Pressure at which GaAuTe2 (R-3m) attains the wanted density

For GaAuTe2 (R-3m), the pressure giving a density of 8.95 g/cm³ within 0.03 g/cm³ is located with PET-OMat-S calculations in UPET 0.3.1. Only 0, 1, 2 and 4 GPa are supported as settings for new runs.

At 0 GPa, a value of 8.63 g/cm³ is obtained. It is known that pressure raises the density. With the current value too low, 1 GPa was therefore chosen next, and 8.79 g/cm³ was obtained. A straight line through the last two runs reaches the target at about 2.0 GPa. The nearest available setting is 2 GPa, which gives 8.93 g/cm³. This result lies within the tolerance of the target value, so no further runs were made.